Using VASP 6.6.1 at the r2SCAN level, I search for the thickness of a film with (010) faces that brings the ionisation energy of InAgS2 (Pna2_1) to 6.084 eV, with a tolerance of 0.007 eV. Only the settings 4.1, 8.2, 12.3 and 16.3 Å could be computed, so the answer has to be chosen from among them.

The initial run at 4.1 Å gives a value of 6.159 eV.

My first result, obtained at one limit of the settings, exceeded the target. With only one direction left to explore, I ran 8.2 Å next and obtained 6.085 eV. This is close enough to 6.084 eV to meet the tolerance, and I stopped there.